## A search among crystals of space group P-31m for a chosen mean nearest-neighbour distance

The search covered 12 crystals of space group P-31m, and the aim was a mean nearest-neighbour distance of 2.237 Å, within 0.020 Å. The mean nearest-neighbour distance was obtained for each candidate in turn with PBEsol in GPAW. Before the search, the mean atomic mass of every candidate was available. These values are listed in the table that follows.

<table>
<tr><th>candidate</th><th>mean atomic mass (u)</th></tr>
<tr><td>Mo2Si</td><td>73.3</td></tr>
<tr><td>Zr10AlIn6Sn</td><td>97.0</td></tr>
<tr><td>CdAs2O6</td><td>39.8</td></tr>
<tr><td>Mn2FeAs6C6</td><td>45.8</td></tr>
<tr><td>CaW2O6</td><td>56.0</td></tr>
<tr><td>BaSb2O6</td><td>53.0</td></tr>
<tr><td>MgPbSb4O12</td><td>50.6</td></tr>
<tr><td>CaPbSb4O12</td><td>51.5</td></tr>
<tr><td>SrAs2S6</td><td>47.8</td></tr>
<tr><td>Sn6O</td><td>104.0</td></tr>
<tr><td>MgW2O6</td><td>54.2</td></tr>
<tr><td>Nb6AsC5</td><td>57.7</td></tr>
</table>

For crystals of space group P-31m, earlier work had found that the mean nearest-neighbour distance tended to be larger when the mean atomic mass was higher. This served as a guide in choosing candidates.

The search began with Zr10AlIn6Sn, which gave 2.880 Å.

The value lay above the target. The next candidate therefore had a lower mean atomic mass: BaSb2O6, with 53.0 u, which gave 2.079 Å.

A linear estimate from the last two results placed the target near a mean atomic mass of 61.7 u. The closest remaining candidate was Nb6AsC5, with 57.7 u, which gave 2.238 Å.

The crystal examined last was accordingly the one being looked for.